This part asks at which pressure the Young's modulus of TiC (rock salt) comes to 457.5 GPa, with a tolerance of 3.0 GPa. To answer this, calculations were run with PBEsol in Quantum ESPRESSO. No settings other than 0, 3, 6 and 12 GPa can be used in the calculations.

Starting at 12 GPa, the calculated value is 513.1 GPa. Since the first result was too high and it came from the setting at the very end of the range, the search had to move in the only direction left. This led to 6 GPa, which gave 487.0 GPa. From the last two runs, a straight line would reach the target near -0.8 GPa. Since the nearest available setting is 0 GPa, the next run uses it and gives 459.5 GPa. Since this lies within the tolerance, no further runs are needed.